**A search over pressure for a given maximum zone-centre phonon frequency without LO shift in CuBr (Pa-3)**

To see at which pressure CuBr (Pa-3) attains a maximum zone-centre phonon frequency without LO shift of 209.7 cm⁻¹, within 2.0 cm⁻¹, we run a sequence of calculations with PET-OMAD-S in UPET 0.3.1. The calculations are limited to a fixed set of settings, namely 0, 2, 4 and 6 GPa, and no values in between are available.

The first run, at 0 GPa, gives 193.5 cm⁻¹.

The first run used a setting at one end of the available range, and its value came out too low. Only settings on one side remain, so the next run uses 4 GPa. It gives 223.9 cm⁻¹.

Treating the last two runs as lying on a straight line, the target falls at about 2.1 GPa. At 2 GPa, the nearest available setting, we find 209.6 cm⁻¹.

That settles it. At 2 GPa, the result of 209.6 cm⁻¹ lies within the tolerance, after three runs.